### Dependence of the mean nearest-neighbour distance of SrCaAl2O6 (P4/mmm) on pressure

The aim is to find the pressure at which SrCaAl2O6 (P4/mmm) has a mean nearest-neighbour distance of 2.041 Å within 0.002 Å, using PET-OMat-S calculations in UPET 0.3.1. Runs are available only at 0, 3, 6 and 9 GPa.

Run 1 at 0 GPa: 2.054 Å. The result so far is too high. Since pressure usually brings the atoms closer together, the next run uses 6 GPa, which gives 2.029 Å. A straight line through the last two runs reaches the target at about 3.1 GPa. The nearest available setting, 3 GPa, gives 2.041 Å. This meets the target of 2.041 Å within the allowed deviation. No further runs are needed.